**A screen of iodine-doped crystals for a chosen substitution energy**

Which of 11 iodine-doped crystals has a substitution energy of 2.363 eV, within 0.100 eV? To answer this, we run PBE calculations in the unnamed code, one candidate at a time. Earlier calculations supply the distance to the site's neighbours for all candidates, and I list them here.

| candidate | crystal structure | defect | mean distance to neighbours (Å) |
|---|---|---|---|
| Bi2Sb2As2Te7Se2 | – | I-doped, sheet, cell of 30 atoms | 3.3247 |
| Mg4ZnHgSe2S4 | Cm | I-doped, cell of 24 atoms | 2.9365 |
| Sb4Te4SeS | P1 | I-doped, cell of 30 atoms | 3.2905 |
| NaSc2AgTe4 | P4/mmm | I-doped, cell of 32 atoms | 3.1603 |
| Ag2S | Cmcm | I-doped, cell of 24 atoms | 2.9989 |
| HgTe | P3_221 | I-doped, cell of 24 atoms | 3.0074 |
| Sn4TeSe2S5 | Cm | I-doped, cell of 24 atoms | 3.1180 |
| Al2S3 | Cc | I-doped, cell of 30 atoms | 2.7559 |
| ScSe | I4/mmm | I-doped, −1.6% biaxial strain in the (001) plane, cell of 32 atoms | 2.9424 |
| GeSb2Te4 | R3m | I-doped, cell of 28 atoms | 3.2281 |
| AuGe2SbTe5 | P3m1 | I-doped, cell of 36 atoms | 3.1618 |

To choose the next candidate, I rely on earlier results for iodine-doped crystals: those with a larger distance to the site's neighbours mostly have a lower substitution energy.

1. The search opens with I-doped HgTe, which gives 0.035 eV.
2. Since the last value is too low, the next candidate is I-doped Al2S3, with a smaller distance to the site's neighbours of 2.7559 Å. We obtain 2.408 eV.

The result falls within the tolerance, so this is the crystal the search is after.